The task is to find, among 14 crystals of space group I4mm that contain nitrogen, a crystal with a transverse speed of sound of 3.9 km/s, to within 0.1 km/s. Each candidate is calculated separately with PBEsol in VASP. The following table gives the known mean atomic mass for each candidate.

<table>
<tr><th>candidate</th><th>mean atomic mass (u)</th></tr>
<tr><td>Y2Sc4InN7</td><td>40.8</td></tr>
<tr><td>Ti2NbC2N</td><td>37.8</td></tr>
<tr><td>HfTiN2O</td><td>54.1</td></tr>
<tr><td>Zr2NbCN2</td><td>52.6</td></tr>
<tr><td>ZrHfN2O</td><td>62.7</td></tr>
<tr><td>Hf2NbCN2</td><td>81.7</td></tr>
<tr><td>HfTi2N2O</td><td>53.0</td></tr>
<tr><td>ScAlGaN3</td><td>30.6</td></tr>
<tr><td>ZrHf2CN2</td><td>81.4</td></tr>
<tr><td>LaScInN3</td><td>56.8</td></tr>
<tr><td>Hf2NbC2N</td><td>81.3</td></tr>
<tr><td>ZrTiVN3</td><td>38.7</td></tr>
<tr><td>YScInN3</td><td>48.5</td></tr>
<tr><td>Ti2NbCN2</td><td>38.1</td></tr>
</table>

Within crystals of space group I4mm that contain nitrogen, earlier results show that the transverse speed of sound is mostly lower when the mean atomic mass is higher. Candidates are chosen with this in mind.

1. For HfTiN2O, the first candidate, the calculation gives 2.7 km/s.
2. We need a higher value and therefore a lower mean atomic mass. The next candidate, Ti2NbC2N (37.8 u), yields 5.8 km/s.
3. The last two results, joined by a straight line, point to a mean atomic mass near 47.8 u. Running YScInN3, whose mean atomic mass of 48.5 u is the nearest among those left, gives 4.2 km/s.
4. A straight line through the last two results puts the target at a mean atomic mass of about 50.5 u. Of those left, Zr2NbCN2 comes nearest (52.6 u), and it gives 4.8 km/s.
5. Against expectation, Zr2NbCN2 moved the result away from the target. The mean atomic mass alone does not decide, and the search continues. We need a lower value and therefore a higher mean atomic mass. The next candidate, HfTi2N2O (53.0 u), yields 3.9 km/s.

The result matches the target of 3.9 km/s, so this is the crystal sought. The search ends after five runs.